**A search over biaxial strain in the (001) plane for a chosen density of AgRu5WMo (Amm2)**

To find the biaxial strain in the (001) plane at which AgRu5WMo (Amm2) had a density of 12.601 g/cm³, within 0.020 g/cm³, a series of r2SCAN calculations was run in VASP. Only the settings 0, +0.8, +1.6 and +2.4 % were available for the runs.

At 0 %, the first run gave 12.892 g/cm³.

Because stretching a crystal usually lowers its density, and the value obtained so far was too high, the appropriate next setting was +1.6 %. It gave 12.650 g/cm³.

Continuing in the same direction as the last step, a run at +2.4 % gave 12.527 g/cm³.

For +1.6 % and +2.4 %, two neighbouring settings, the results enclosed the target of 12.601 g/cm³ without either coming within the tolerance. I therefore recorded +1.6 % as the closest, with 12.650 g/cm³. Along a straight line between the two results, the target was reached at about +1.92 %.